The task is to find a crystal with a longitudinal speed of sound of 3.421 km/s, within 0.100 km/s. There are 10 crystals of the NiAs type to choose from. We calculate them one by one with LDA in SIESTA.

The table shows the volume per atom for each candidate. These values come from earlier calculations.

| candidate | volume per atom (Å³) |
|---|---|
| GeSe | 22.1 |
| SnS | 23.4 |
| SnSe | 26.6 |
| AuSn | 22.2 |
| PdTe | 20.9 |
| NbS | 15.0 |
| CdSe | 22.3 |
| InTe | 29.3 |
| HfN | 11.1 |
| WN | 10.0 |

Earlier results hold a useful hint for crystals of the NiAs type. Those with a larger volume per atom tend to have a lower longitudinal speed of sound. So the volume per atom guides the search.

We start with CdSe. The result is 3.802 km/s. Too high. We need a larger volume per atom, so we take SnS (23.4 Å³). It gives 4.100 km/s. Against the rule of thumb, SnS takes us away from the target. The volume per atom is not the only factor. The search continues. To lower the result, SnSe is taken next, with a larger volume per atom of 26.6 Å³. It gives 3.643 km/s. Linear estimate puts the volume per atom at about 28.2 Å³, so InTe (29.3 Å³) is next. It gives 3.482 km/s. So this is the crystal we were looking for.